Tuning the volume per atom of InP (wurtzite) by biaxial strain in the (10-10) plane

I need the biaxial strain in the (10-10) plane at which InP (wurtzite) has a volume per atom of 25.61 Å³, with a tolerance of 0.04 Å³. To find it I ran Vashishta calculations in LAMMPS at several settings. The settings open to me are -2.4, -1.6, -0.8 and 0 %. Nothing in between can be run.

The first run, at -2.4 %, gives 25.13 Å³.
It is known that stretching a crystal usually gives it more volume. The value I have is too low, so I stepped to -0.8 % on the appropriate side and obtained 25.61 Å³.
That is within tolerance, so I stopped there.